There are 16 crystals of space group P-3m1 to choose from. We want one with a volume per atom of 15.2 Å³, give or take 0.6 Å³. Each candidate is calculated in turn with r2SCAN+D3(BJ) in VASP 6.6.1.

The table below gives the mean atomic mass of each candidate, which is known in advance.

```
candidate   mean atomic mass (u)
Pt2SeS3                    94.22
Ga2CdSnO6                  46.66
ZnHgSe2                   105.98
Hf2TiSe6                   97.63
ZrTi2S6                    42.15
TiSnSe4                    80.41
Sn2SeS3                    68.76
HfSn3Se8                   97.20
Bi4Sb2Se3                 146.26
HfVSe4                     90.89
HfSnSe4                   102.18
GeSn3Se4S4                 72.74
Ga2SeS                     62.62
W2SeS3                     90.47
Rb2GeF6                    39.73
MgAl2H8                     7.85
```

Among crystals of space group P-3m1, a higher mean atomic mass mostly goes with a larger volume per atom, according to earlier results. The search uses this to pick the next candidate. W2SeS3 comes first. It gives 18.6 Å³. Too high. Sn2SeS3 has a lower mean atomic mass, namely 68.76 u, so it comes next. It gives 23.8 Å³. This goes the wrong way. Sn2SeS3 did not follow the trend, which shows that the mean atomic mass alone does not decide. We continue. To bring the value down, we need a lower mean atomic mass. MgAl2H8 has 7.85 u and gives 12.0 Å³. A linear estimate points to a mean atomic mass near 24.37 u. The nearest remaining candidate is Rb2GeF6, with 39.73 u. Its result is 15.3 Å³. The result is within the tolerance of the target value. This crystal is the answer.